The biaxial strain in the plane normal to [001] at which KI (rock salt) reaches a target band gap

The aim is to find the biaxial strain in the plane normal to [001] that gives KI (rock salt) a band gap of 3.91 eV, to within 0.01 eV. We run calculations with PBE in the unnamed code to find it. Only the following settings are possible for the runs: -3, -2.5, -2, -1.5, -1, -0.5, 0, +0.5, +1, +1.5, +2, +2.5 and +3 %.

The first result, at 0 %, is 3.86 eV. This is too low. One run does not show which way to go. So we make a second run at -3 %. It gives 3.97 eV. Fitting a straight line to the last two runs, we expect the target at about -1.36 %. We run at -1.5 %, as close as we can get. The result is 3.91 eV. This is within the tolerance, and the search is finished.